## On the biaxial strain in the (010) plane required for a specified mean nearest-neighbour distance in Al7Co2Ni5 (P2/m)

At which biaxial strain in the (010) plane does the mean nearest-neighbour distance of Al7Co2Ni5 (P2/m) come to 2.455 Å, within a tolerance of 0.002 Å? Calculations with LDA, carried out in VASP 6.6.1, are used to answer this. Runs were possible at -1.2, 0, +1.2 and +2.4 % only, and the discussion below is confined to these settings.

The first calculation, at +1.2 %, gives 2.449 Å.

At +2.4 %, the calculation gives 2.459 Å. This setting was selected because the preceding value was too low and because stretching a crystal usually moves its atoms apart.

Although the target of 2.455 Å falls between the results obtained for +1.2 % and +2.4 %, which are neighbouring settings, neither result lies within the tolerance. Of the two, +2.4 % comes closest, giving 2.459 Å. A straight line drawn between the two results would meet the target at roughly +1.9 %.